Runs with PBEsol in VASP 6.6.1 are used to find the strain along [001] under uniaxial stress at which the maximum zone-centre phonon frequency without LO shift of HfO2 (Pca2_1) equals 738.1 cm⁻¹ within 0.4 cm⁻¹. Calculations are available only at the following settings: -4.5, -3, -1.5 and 0 %.

We start at −4.5 % and obtain 745.8 cm⁻¹. Starting at an extreme setting gave a value above the target. The remaining candidates therefore all lie on one side, and −1.5 % is tried next. The result is 737.8 cm⁻¹.

That falls within the tolerance, which ends the search. It took two runs in total. The runs, interpolated, give about −1.61 % as the setting for exactly 738.1 cm⁻¹.